Tuning the density of Al2GaAs2P (I-4m2) through the biaxial strain in the (001) plane

Which biaxial strain in the (001) plane brings the density of Al2GaAs2P (I-4m2) to 3.679 g/cm³, give or take 0.005 g/cm³? Runs with PBE in VASP settle it. The available runs cover 0, +1, +2 and +3 % and nothing in between.

A first run at +2 % returns 3.645 g/cm³. So far the result is too low, and stretching a crystal usually lowers its density. That points the search toward 0 %, where the value becomes 3.719 g/cm³. The last two results, joined by a straight line, suggest about +1.1 %. At +1 %, the nearest setting on offer, the value is 3.681 g/cm³. With the target reached within the tolerance, no further runs are needed. In total the search took three runs.